For TaW6 (I4/mmm), the biaxial strain in the (001) plane is sought at which the volume per atom equals 15.95 Å³ to within 0.03 Å³. The runs were made in LAMMPS with EAM. The runs are limited to -1.5, -0.75, 0, +0.75 and +1.5 %, and no other settings can be calculated.

A first run was made at 0 %, giving 16.09 Å³. It is known that stretching a crystal usually gives it more volume. As the current value is too high, -0.75 % is chosen for the next run, and a value of 15.95 Å³ is obtained. As the target is reached within the tolerance, the search is stopped. Two runs were made in all.